The question here is at which strain along [010] under uniaxial stress the density of SnSiO4 (Cc) reaches 3.465 g/cm³, within 0.008 g/cm³, and we answer it with PBEsol calculations in VASP. What we have to work with is a fixed set of settings, namely -1.2, 0, +1.2 and +2.4 %.

Beginning at 0 %, the result is 3.507 g/cm³. The value so far is too high, and since stretching a crystal usually lowers its density, the next setting to try is +1.2 %, which gives 3.462 g/cm³. That is close enough, and with two runs made the search is finished. Between the runs, an interpolation puts the exact value of 3.465 g/cm³ at about +1.12 %.